## The band gap of crystals that contain scandium: locating a chosen value

Here 14 crystals that contain scandium are searched for a band gap of 4.28 eV, within 0.20 eV, with one candidate at a time calculated by PBE+rVV10L in VASP. All structures had first been relaxed with PBE. The table below lists the mean atomic mass, already known, for each candidate.

```
candidate              mean atomic mass (u)
ScGa2InN4 (R3m)                        44.4
ScAlGa2N4 (R3m)                        33.4
Sc2PBr2Cl (Pmmm)                       52.7
Sc2Al3InN6 (Amm2)                      30.8
Sc5Ga3O12 (R3)                         31.3
ScGaO3 (Cm)                            32.5
Sc2GeTe4 (I-4m2)                       96.1
Sc3AlO6 (R3)                           25.8
ScAl2 (cubic Laves)                    33.0
ScCo2 (cubic Laves)                    54.3
ScGaIn2N4 (Cmmm)                       50.0
ScSb (rock salt)                       83.4
ScAlO3 (R32)                           24.0
ScAuGe (half-Heusler)                 104.9
```

The choice is guided by earlier results for crystals that contain scandium: in these, a higher mean atomic mass mostly comes with a smaller band gap.

For ScAuGe, the first candidate, the result is 0.26 eV. The value falls short, so the choice falls on a lower mean atomic mass: ScGa2InN4 (44.4 u) yields 1.09 eV. Since the result is too low, the next candidate has a lower mean atomic mass. This is ScAlO3, at 24.0 u, and it gives 4.35 eV. Since this is within the tolerance of the target value, this crystal is the one that was looked for, found after three runs.